Matching a set work function among films with (110) faces

This search covers 16 films with (110) faces. It seeks a work function of 4.2 eV (tolerance 0.1 eV) and calculates it with PBEsol in GPAW for one candidate at a time. The table lists the mean nearest-neighbour distance of every candidate, taken from earlier calculations.

```
candidate        crystal structure                     film  mean nearest-neighbour distance (Å)
Mg2BeHgS4(110)                   –  11 Å, Be at the surface                               2.4269
HfAl(110)                     Cmcm                   12.3 Å                               2.7212
NbAs2(110)                    C2/m                   12.4 Å                               2.5870
WMoSi3Ge(110)                 P4mm                    6.8 Å                               2.5381
LiGa4AgIr2(110)                  –   8 Å, Ag at the surface                               2.5682
Ta3Co2Mo(110)                 Fmm2                    4.2 Å                               2.4684
FeCoPd(110)                   I4mm                    7.8 Å                               2.4057
In(110)                        bcc                   13.2 Å                               3.1753
MgSc2Al(110)               Heusler                    7.3 Å                               2.9261
AlCu2Au(110)                  Pmmm                    8.8 Å                               2.5812
ZrRu(110)                CsCl type                   11.4 Å                               2.7342
BaCaSi4(110)                C222_1                   13.0 Å                               2.6245
LiTiFePt(110)                F-43m                    8.3 Å                               2.4924
TiZn(110)                CsCl type                   13.2 Å                               2.6825
Hf2Pd(110)                  I4/mmm                    6.9 Å                               2.7659
HfCo(110)                CsCl type                   11.0 Å                               2.6128
```

Earlier results show a pattern for films with (110) faces. Those with a larger mean nearest-neighbour distance mostly have a smaller work function, which guides the next pick.

1. The first candidate is TiZn(110). Its work function comes out at 4.6 eV.
2. Too high. Next comes Hf2Pd(110), with a larger mean nearest-neighbour distance of 2.7659 Å, giving 3.9 eV.
3. Joining the last two results by a straight line points to a mean nearest-neighbour distance of about 2.7302 Å. Among the rest, ZrRu(110), at 2.7342 Å, is closest. Its result is 4.2 eV.

That matches the target of 4.2 eV, so this is the crystal sought. The search ends after three runs.